At what biaxial strain in the (100) plane does As2Se3 (C2/m) attain a volume per atom of 23.680 Å³, to within 0.060 Å³? Calculations with PET-OMat-S+D3(BJ) in UPET are used to answer this. Within this study, a crystal can be evaluated at -2, -1, 0, +1 and +2 % only.

At −2 %, the initial calculation yields 22.654 Å³. So far the value is too low. It is known that stretching a crystal usually gives it more volume. The search therefore moves to −1 %, and the result is 22.915 Å³. Drawing a straight line through the two most recent points, one expects the target at roughly +1.9 %. The run at +2 %, the nearest available setting, gives 23.868 Å³. According to a linear estimate based on the last two runs, the target should be met at about +1.4 %. At +1 %, the nearest setting that can be used, the result is 23.544 Å³. The adjacent settings +1 % and +2 % enclose the target of 23.680 Å³ between their results, and no further setting lies between them. Neither result is within the tolerance. The closest result is that of +1 %, 23.544 Å³, and a straight line between the two reaches the target near +1.4 %.